### Strain along [1-100] under uniaxial stress required for a target volume per atom in Mg2Cd3Ag3 (P-6m2)

The question here is at which strain along [1-100] under uniaxial stress the volume per atom of Mg2Cd3Ag3 (P-6m2) reaches 18.425 Å³, within 0.010 Å³. Calculations with PET-OMAD-S in UPET are used to answer it. Calculations can be run only at the following settings: -1.6, -0.8, 0, +0.8 and +1.6 %.

We start at 0 %, which gives 18.355 Å³. With the result too low, the choice of the next setting follows from the fact that stretching a crystal usually gives it more volume. Running +1.6 % gives 18.481 Å³. A straight line through the last two runs reaches the target at about +0.89 %. The nearest available setting is +0.8 %, which gives 18.424 Å³. With this result inside the tolerance, the search for 18.425 Å³ is complete after three runs.